At which thickness of a film with (11-20) faces does the ionisation energy of ZnSiN2 (P3m1) reach 4.96 eV, within 0.03 eV? Calculations with PBE in the unnamed code are used to answer this question. Within this study, a crystal can be computed at 4.6, 7.7, 10.7 and 13.8 Å only.

The first run, at 4.6 Å, gives 5.57 eV. Since the first run already used an extreme setting and its result came out too high, there was no choice about the direction of the next step. That step was 10.7 Å, with a result of 5.04 eV.

The last step went the right way but not far enough, so the next run is at 13.8 Å, further on. It gives 4.95 eV. The value is acceptably close to 4.96 eV, and no further runs are required.